# Finding the biaxial strain in the (10-10) plane that gives Sc2AlN3 (P-3m1) a chosen volume per atom

For Sc2AlN3 (P-3m1), we look for the biaxial strain in the (10-10) plane that gives a volume per atom of 10.797 Å³, to within 0.020 Å³. Each run is a PET-OMat-S calculation in UPET 0.3.1. Only the settings 0, +1, +2 and +3 % are open to calculation, and no values in between can be tried.

At 0 %, the starting point, the result is 10.499 Å³. So far the value is too low. Physics gives a clear hint here: stretching a crystal usually gives it more volume. Following that hint, we move to +2 % and obtain 10.809 Å³. That is close enough to the target of 10.797 Å³, so we stop.